The question is which biaxial strain in its plane gives Ge2Sn2P2IBr (single layer) a band gap of 0.919 eV, within 0.009 eV. It is answered by calculations with PBE, carried out in GPAW 26.7.0. Each structure had first been relaxed with PBEsol. Calculations are available only at the following settings: -1.5, -0.75, 0 and +1.5 %.

Starting at 0 %, the result is 0.988 eV. The value is too high. As a single run gives no direction, a second is made at +1.5 %, giving 1.022 eV. The step went the wrong way. A run on the other side, at -1.5 %, yields 0.839 eV. Since the target falls between the values at -1.5 % and 0 %, -0.75 % is tried next. It gives 0.921 eV. At -0.75 %, with 0.921 eV, the target of 0.919 eV is met after four runs.